Crystals of three elements: search for a prescribed degree of spin polarisation near the Fermi level

Among 10 crystals of three elements, which one has a degree of spin polarisation near the Fermi level of 101 %, to within 3 %? Candidates are calculated one after the other with r2SCAN in GPAW. The table below gives the known mean atomic mass of every candidate.

\begin{tabular}{lr}
\hline
candidate & mean atomic mass (u) \\
\hline
BaCuO2 (Pmma) & 58.2 \\
AlCoAg (P3m1) & 64.6 \\
AlFe6Si (R-3m) & 48.8 \\
TiNbO4 (I-4m2) & 34.1 \\
VHO2 (Cmcm) & 21.0 \\
AlFeCo2 (Heusler) & 50.2 \\
Ti3VN4 (Pm-3m) & 31.3 \\
LiFeSb (P4/nmm) & 61.5 \\
TiVSi (half-Heusler) & 42.3 \\
NbCo2Ir (Heusler) & 100.7 \\
\hline
\end{tabular}

Previous calculations on crystals of three elements show a tendency for the degree of spin polarisation near the Fermi level to be lower when the mean atomic mass is higher. This tendency informs the choice of the next candidate. The search begins with LiFeSb. Its degree of spin polarisation near the Fermi level is calculated to be 32 %. Since the result falls short of the target, the next candidate should have a lower mean atomic mass. VHO2, at 21.0 u, is selected and yields 100 %. This crystal is therefore the one sought, and the search ends after two runs.